### Sb2Te3 (single layer): finding the share of Te replaced by S that gives a chosen lattice parameter a

This section determines the share of Te replaced by S at which Sb2Te3 (single layer) attains a lattice parameter a of 4.2236 Å, with a tolerance of 0.0200 Å. All runs use PET-OMAD-S in UPET 0.3.1. Runs are possible at 0, 16.7, 41.7, 75 and 100 % and at no other setting.

At 41.7 %, the calculation yields 4.0156 Å.
The result lies below the target. A single run cannot reveal the trend, so the next run is at 75 %. The value there is 3.8681 Å.
The value moved away from the target. We therefore turn to 16.7 %, on the other side, which yields 4.1412 Å.
The target is still ahead. The next setting, 0 %, gives 4.2111 Å.
The result falls within the tolerance around the target. The search is complete after four runs.